Searching among crystals of space group P-3m1 for a given band gap

The question was which of 12 crystals of space group P-3m1 would reach a band gap of 3.434 eV, to within 0.100 eV. To answer it, the band gap was calculated for one candidate after another with PBEsol, using CP2K. The crystal structures used here had been relaxed beforehand with r2SCAN.

The known mean atomic mass of the candidates is listed in the next table.

```
candidate	mean atomic mass (u)
ZrHfN2	74.4
Hf2N2O	80.2
Ca3HfTi2O9	35.9
Cu2Ag	78.3
MgHfIn2O6	52.8
LaScAl2O6	33.4
Al3NiCu2	44.5
Sr3HfTi2O9	45.4
MgHfAl2O6	35.3
PdRh5	103.5
LaAl2BiO6	49.8
LaYAl2O6	37.8
```

Since earlier results for crystals of space group P-3m1 mostly paired a higher mean atomic mass with a smaller band gap, this was used to decide which candidate to try. First, ZrHfN2 was calculated, giving a band gap of 0.000 eV. Because the result was too low, the search turned to a lower mean atomic mass. LaScAl2O6, with a mean atomic mass of 33.4 u, gave 3.344 eV. This was the crystal that was being looked for, so the search ended.